**Finding the biaxial strain in the (001) plane that gives SiSn3C4 (P-43m) the wanted mean nearest-neighbour distance**

The question is at which biaxial strain in the (001) plane the mean nearest-neighbour distance of SiSn3C4 (P-43m) reaches 2.0237 Å, within 0.0010 Å. I answered it with SevenNet-l3i5 calculations in SevenNet. For reference, the setup only allows runs at -1.6, -0.8, 0, +0.8 and +1.6 %.

Starting at 0 %, the result is 2.0331 Å.

As the value is too high and stretching a crystal usually moves its atoms apart, the search shifts to -1.6 %. That run gave 2.0235 Å.

Good enough, as it's inside the tolerance, and the search ends there.